Among 12 films that contain barium, one is sought with an ionisation energy of 4.96 eV, within 0.10 eV. Since each ionisation energy must be calculated with PBEsol in the unnamed code, the candidates are taken one by one. For each candidate, the band gap has already been calculated. These values are collected in the following table.

```json
[
  {"candidate": "BaO(001)", "crystal structure": "rock salt", "film": "8.2 Å", "band gap (eV)": 2.077},
  {"candidate": "Ba2MgAs2(100)", "crystal structure": "Cmc2_1", "film": "9.1 Å", "band gap (eV)": 0.571},
  {"candidate": "Ba2YNbO6(110)", "crystal structure": "Fm-3m", "film": "11.9 Å", "band gap (eV)": 2.648},
  {"candidate": "Ba2SrS3(100)", "crystal structure": "Immm", "film": "11.0 Å", "band gap (eV)": 1.671},
  {"candidate": "Ba4P2O(110)", "crystal structure": "Cmce", "film": "9.7 Å", "band gap (eV)": 1.010},
  {"candidate": "Ba2Cu2O3(100)", "crystal structure": "C2/m", "film": "19.4 Å", "band gap (eV)": 1.723},
  {"candidate": "Ba2HfSe4(100)", "crystal structure": "I4/mmm", "film": "7.7 Å", "band gap (eV)": 0.818},
  {"candidate": "Ba2LaTaO6(010)", "crystal structure": "C2/m", "film": "12.1 Å", "band gap (eV)": 2.568},
  {"candidate": "BaTiS4(001)", "crystal structure": "C2/c", "film": "8.3 Å", "band gap (eV)": 1.238},
  {"candidate": "BaSrCa2Sb2O(100)", "crystal structure": "I4mm", "film": "4.8 Å", "band gap (eV)": 0.785},
  {"candidate": "BaNiO3(11-20)", "crystal structure": "P6_3mc", "film": "5.6 Å", "band gap (eV)": 0.873},
  {"candidate": "Ba2Sn3O8(110)", "crystal structure": "C2/m", "film": "17.1 Å", "band gap (eV)": 1.982}
]
```

In earlier results for films that contain barium, the band gap and the ionisation energy mostly rise together: a larger band gap goes with a higher ionisation energy. This is used to select the next candidate.

The calculation for Ba2SrS3(100), the first candidate, yields 3.79 eV.

Since the value lies below the target, Ba2LaTaO6(010) follows, with its larger band gap of 2.568 eV. It yields 4.99 eV.

This agrees with the target of 4.96 eV within the tolerance, which identifies the crystal sought after two runs.